Finding the biaxial strain in the (001) plane that gives TiSi2O6 (C222) a target volume per atom

We looked for the biaxial strain in the (001) plane that brings the volume per atom of TiSi2O6 (C222) to 15.91 Å³ (tolerance 0.02 Å³), calculating with PET-OMat-S+D3(BJ) in UPET. The settings open to us are limited to 0, +1, +2 and +3 %.

At 0 % the result is 15.80 Å³.

The current value is too low. As stretching a crystal usually gives it more volume, +1 % is the sensible next step, and it gives 15.91 Å³.

That falls within the tolerance, which ends the search after two runs.